# Crystals of space group Cmcm with a prescribed transverse speed of sound

Which of the 11 crystals of space group Cmcm has a transverse speed of sound of 2.2 km/s, within 0.1 km/s, is found by calculating candidates in turn with PET-MAD-S 1.6 in UPET. Previous calculations provide the mean nearest-neighbour distance of all candidates. They are collected in the following table.

| candidate | mean nearest-neighbour distance (Å) |
|---|---|
| Na2AgSb | 2.94 |
| Hf3AlC | 2.39 |
| YAg | 3.03 |
| CsPbI3 | 3.37 |
| K4SbP2 | 3.02 |
| Ti3Ru | 2.65 |
| Na2AgAs | 2.78 |
| Cd2SnF6 | 2.37 |
| BaAsF | 2.60 |
| LiAgPdH2 | 1.84 |
| CsKCl2 | 3.16 |

Earlier results for crystals of space group Cmcm show that those with a larger mean nearest-neighbour distance mostly have a lower transverse speed of sound. This guides the choice of the next candidate.

1. First candidate: Ti3Ru, with 3.1 km/s.
2. Too high. Next is a crystal with a larger mean nearest-neighbour distance, namely CsPbI3 (3.37 Å), which gives 1.2 km/s.
3. The linear estimate from the last two results is a mean nearest-neighbour distance of about 2.99 Å. The closest remaining candidate is K4SbP2, at 3.02 Å, which gives 2.2 km/s.

The result is within the tolerance, so this is the crystal that was looked for.